Problem: at which pressure does the volume per atom of Si3Ge2SnN8 (Pm) reach 11.47 Å³, to within 0.06 Å³? This is answered by calculations with PET-OMat-S in UPET 0.3.1. The runs are restricted to 0, 5, 10 and 15 GPa, and no other settings are available.

The first run, at 0 GPa, gives 12.25 Å³. The current result is too high. Given that pressure lowers the volume per atom, 5 GPa is the sensible next choice, and it yields 11.85 Å³.

A straight line through the last two runs reaches the target at about 9.7 GPa. The nearest available setting is 10 GPa, which gives 11.49 Å³. That is close enough to the target, so we stop here.